## Crystals that contain aluminium: crystal with a given band gap

We seek, among 10 crystals that contain aluminium, one whose band gap is 1.45 eV within 0.10 eV, calculating the band gap of one candidate at a time with PBEsol in the unnamed plane-wave code. The table lists the mean nearest-neighbour distance of each candidate as obtained in earlier calculations.

| candidate | mean nearest-neighbour distance (Å) |
|---|---|
| YAlAsP (Pmm2) | 2.501 |
| Al5Co2Ni3 (Cmmm) | 2.454 |
| Al7Ir (Cmmm) | 2.731 |
| AlGaNi2Cu2Ru2 (P4mm) | 2.477 |
| TiAlMoC (P-3m1) | 2.261 |
| Al3Ga2AsP4 (R3m) | 2.372 |
| GaAlP2 (P-4m2) | 2.362 |
| TaAlPb2O6 (Pmm2) | 2.068 |
| K2Al2Sb2O7 (P-3m1) | 1.961 |
| ScAl3Ga2N6 (C2/m) | 2.036 |

Trend for crystals that contain aluminium from earlier results: larger mean nearest-neighbour distance, mostly smaller band gap. The candidates are chosen accordingly.

First, TiAlMoC. Result: 0.00 eV.

Since the last result is too low, the next candidate has a smaller mean nearest-neighbour distance: K2Al2Sb2O7, at 1.961 Å, giving 3.41 eV.

The linear estimate for the mean nearest-neighbour distance is about 2.133 Å, and of the remaining candidates TaAlPb2O6 comes nearest, with 2.068 Å. It gives 1.50 eV.

This crystal is the one sought, and the search ends.